WSi2 (I4/mmm): choice of pressure for a target density

PBEsol calculations in Quantum ESPRESSO 7.5 are used to find the pressure that gives WSi2 (I4/mmm) a density of 10.121 g/cm³. A result within 0.010 g/cm³ counts as a match. Runs are available only at 0, 2, 4 and 6 GPa.

At 6 GPa, the first result is 10.197 g/cm³. A value that is too high calls for a change of setting. It is known that pressure raises the density. This points to 2 GPa. With 2 GPa, the value is 10.035 g/cm³. The last two points, joined by a straight line, meet the target at about 4.1 GPa. The closest setting on offer is 4 GPa. There the value is 10.117 g/cm³. 4 GPa gives 10.117 g/cm³, which matches 10.121 g/cm³ within the tolerance. The search used three runs.